Which of the crystals that contain nitrogen has the density we want

Which of these 11 crystals that contain nitrogen has a density of 15.1 g/cm³, give or take 0.2 g/cm³? We go through them one by one, computing the density with PET-OMat-S in UPET 0.3.1.

The table below gives the mean atomic mass, which we already have for each candidate.

```
candidate         mean atomic mass (u)
Zr3TaN4 (R-3m)                   63.83
Hf2Nb2N3 (R3m)                   83.54
Sc2AlInN4 (C2/m)                 35.97
Ni3NCl3 (Pm-3m)                  42.35
In2PN (Cm)                       68.66
Ru2N (rutile)                    72.05
Hf3Nb3CN5 (P4mm)                 74.69
Y2Sc2AlInN6 (Cm)                 41.13
YAl2InN4 (P2/m)                  39.21
Zr5SiN8 (F-43m)                  42.59
Ta6CN2 (P-31m)                  125.08
```

Earlier results for crystals that contain nitrogen show that a higher mean atomic mass mostly goes with a higher density, and we use that to pick the next candidate.

We start with In2PN, and its density comes out as 5.5 g/cm³. We're below the target, so we pick Hf2Nb2N3, whose mean atomic mass of 83.54 u is higher. That gives 10.8 g/cm³. The value is too low. The next choice is therefore Ta6CN2, which has a higher mean atomic mass of 125.08 u, and its result is 15.2 g/cm³. So the search stops here, since this crystal is the one we were after, found after three runs.